Searching among crystals of three elements for a target elastic constant C33

The task is to find, among 14 crystals of three elements, a crystal with an elastic constant C33 of 284.6 GPa, within 10.0 GPa. Candidates are calculated one after another with MACE-MPA-0 in MACE 0.3.16.

The table below lists the mean nearest-neighbour distance of every candidate, taken from earlier calculations.

| candidate | mean nearest-neighbour distance (Å) |
|---|---|
| NbVO4 (P-4m2) | 2.037 |
| AlFeMo (I4mm) | 2.499 |
| Sc5Al2N7 (I-4m2) | 2.033 |
| ThHfPd6 (P6_3/mmc) | 2.841 |
| Zr4HfO10 (R-3m) | 2.216 |
| TiMoN (R3m) | 2.078 |
| CdPb2Te3 (P-3m1) | 3.177 |
| MgHg2Te3 (P3m1) | 2.851 |
| MgZn2O3 (P6_3mc) | 1.997 |
| Sc2AlCo (P4/mmm) | 2.770 |
| MgAl2Ga (I-4m2) | 2.930 |
| Nb2CrN3 (I4/mmm) | 2.110 |
| TaPdSi (P-62m) | 2.498 |
| Pd3PtSi4 (R3) | 2.490 |

Among crystals of three elements, a larger mean nearest-neighbour distance has mostly been found together with a lower elastic constant C33 in earlier results. The search makes use of this.

We begin with ThHfPd6, which gives 239.8 GPa. This is too low, so a crystal with a smaller mean nearest-neighbour distance is chosen next: AlFeMo, with a mean nearest-neighbour distance of 2.499 Å. It gives 261.8 GPa. A straight line through the last two results puts the target at a mean nearest-neighbour distance of about 2.145 Å. Of the remaining candidates, Nb2CrN3 comes nearest (2.110 Å), and it gives 466.8 GPa. From the last two results, a linear estimate places the target near a mean nearest-neighbour distance of 2.456 Å. Pd3PtSi4, with 2.490 Å, is the nearest candidate left and gives 185.6 GPa. According to a straight line through the last two points, the target lies at a mean nearest-neighbour distance of about 2.356 Å. The remaining candidate closest to this is Zr4HfO10 (2.216 Å), giving 290.7 GPa. With this value the target of 284.6 GPa is met within the tolerance, and this crystal is taken as the one sought.